Which pressure gives Ba2CaTeO6 (Fm-3m) the wanted density

The aim is to find the pressure at which the density of Ba2CaTeO6 (Fm-3m) comes to 6.26 g/cm³, within 0.03 g/cm³, using PBEsol calculations in the unnamed plane-wave code. The accessible settings are limited to 0, 3, 6 and 12 GPa, and no intermediate values can be run.

The search starts at 12 GPa, which gives 6.64 g/cm³.

Physically, pressure raises the density. The value so far being too high, the next run uses 3 GPa and produces 6.25 g/cm³.

This meets the target of 6.26 g/cm³ within the tolerance, and no further runs are needed after two runs.

Between the runs, interpolation puts the point of exactly 6.26 g/cm³ at about 3.23 GPa.